## A crystal with the wanted Young's modulus among crystals that contain indium

Which of these 13 crystals that contain indium has a Young's modulus of 51.29 GPa, within 2.00 GPa? The Young's modulus is calculated with PET-OMAD-S in UPET, one candidate at a time. The mean nearest-neighbour distance of every candidate is already known from earlier calculations:

| candidate | mean nearest-neighbour distance (Å) |
|---|---|
| Na3ScIn2S6 (C2/m) | 2.67 |
| GaIn4Sb5 (Imm2) | 2.75 |
| In4SbAs2P (Pmm2) | 2.62 |
| InAg9AuSn (P4mm) | 2.89 |
| AlIn4P5 (I-4m2) | 2.50 |
| K2InAgBr6 (Fm-3m) | 2.91 |
| Al4GaIn3As8 (Amm2) | 2.49 |
| ScInN2 (Pmc2_1) | 2.11 |
| Li2InAg (F-43m) | 2.81 |
| ZnIn (C2/m) | 2.85 |
| AlGa2InP4 (P-4m2) | 2.39 |
| In7As2P5 (C2) | 2.56 |
| Al2InSb3 (Imm2) | 2.69 |

The choice is guided by earlier results for crystals that contain indium, where the Young's modulus is mostly lower when the mean nearest-neighbour distance is larger.

A first calculation for ZnIn gives a Young's modulus of 38.93 GPa.

Too low. We move to a smaller mean nearest-neighbour distance and try GaIn4Sb5 (2.75 Å), which gives 52.70 GPa.

This crystal is the one we were after, and the search ends.